Calculations with PBE in Quantum ESPRESSO are used to find the strain along [001] under uniaxial stress at which SrTe (rock salt) has a band gap of 1.76 eV, to within 0.01 eV. The choice is limited to -2.4, -1.2, 0, +1.2 and +2.4 %, because runs were possible only at these settings.

The first run, at 0 %, gives 1.74 eV. Because the value is too low and one run gives no direction, a second calculation is done at -1.2 %. The result is 1.71 eV. The last two runs give a linear estimate of about +0.8 %. The nearest setting to this is +1.2 %, where the result is 1.76 eV. The result lies close enough to 1.76 eV to count as a match, and the search stopped here.